Finding the biaxial strain in the (010) plane that gives Al3GaO6 (Cm) a chosen volume per atom

I want to find the biaxial strain in the (010) plane at which Al3GaO6 (Cm) has a volume per atom of 10.24 Å³, within 0.04 Å³. For this I use PBE in ABINIT 10.8.3. For this question I work with the settings 0, +1.5, +3 and +4.5 % only, because those are the ones at which a run can be done.

Starting at 0 %, I find 9.99 Å³. I have a value that is too low. Because stretching a crystal usually gives it more volume, the next setting to try is +3 %, and it yields 10.46 Å³. The linear estimate from the last two runs is about +1.6 %. The nearest setting I can use is +1.5 %, and there I obtain 10.22 Å³. This is near enough to 10.24 Å³, and the search is finished.